Which of the crystals that contain phosphorus has the wanted band gap

The task: among 14 crystals that contain phosphorus, find one with a band gap of 1.08 eV, give or take 0.10 eV. Each candidate is calculated separately with HSE06@PBE, using GPAW 26.7.0. The atomic positions and cell shapes were taken from a relaxation with PBE. The candidates and their known mean atomic mass are as follows.

```
candidate,structure,mean atomic mass (u)
Ga2AsP,P2/m,61.34
In4AsP3,Amm2,78.39
Al4AsP3,Amm2,34.47
Li3P,P6_3/mmc,12.95
InPS4,I-4,45.67
Al2GaIn5P8,Amm2,59.10
LiP5,Pna2_1,26.97
AlGaIn6P8,P1,64.59
GaIn2BP4,Pm,54.26
Sn3PO4F3,R3,46.19
AlGa4As4P,Cm,63.65
Al3Ga3As2P4,Pmm2,46.99
Al4GaP5,I-4,33.25
Ga5Sb2AsP2,P1,72.90
```

For crystals that contain phosphorus, earlier results show the mean atomic mass and the band gap mostly moving in opposite directions, so a higher mean atomic mass suggests a smaller band gap. That guides our choice. First up is Al3Ga3As2P4, with a result of 2.09 eV. Since the result exceeds the target, the next candidate has a higher mean atomic mass. This is AlGa4As4P (63.65 u), which gives 1.46 eV. Using a linear estimate through the last two points, we aim for a mean atomic mass of about 73.70 u. That leads us to Ga5Sb2AsP2, with 72.90 u, and the result is 1.05 eV. This crystal fits the target, and the search is done.